## Screening crystals of space group R3 that contain oxygen for a given value of band gap

One candidate at a time, WC calculations in FLEUR give the band gap of 13 crystals of space group R3 that contain oxygen, with the aim of reaching 3.0 eV within 0.1 eV. Structural relaxation had been done earlier, with PBE.

For every candidate, the mean atomic mass is known in advance. The values are as follows.

| candidate | mean atomic mass (u) |
|---|---|
| ScAlIn2O6 | 39.76 |
| ScAl2GaO6 | 26.46 |
| Sc3AlO6 | 25.78 |
| Ga3InO6 | 42.00 |
| Li2TaNbO6 | 38.37 |
| GaIn2BiO6 | 60.43 |
| MgZnSi2O6 | 24.18 |
| ScIn3O6 | 48.54 |
| Li2NbOsO6 | 39.30 |
| Li2BiSbO6 | 44.06 |
| AlGa3O6 | 33.21 |
| Li2ZrTeO6 | 32.87 |
| Ti2AlCuO6 | 28.23 |

Since earlier results for crystals of space group R3 that contain oxygen show that those with a higher mean atomic mass mostly have a smaller band gap, the mean atomic mass of each candidate offered a guide to where its band gap would lie. The first candidate is MgZnSi2O6, and its band gap comes out as 4.3 eV. The result is too high. Turning to a higher mean atomic mass, the next candidate is AlGa3O6 (33.21 u), which gives 3.0 eV. The crystal therefore meets the condition, and no further candidates need to be checked.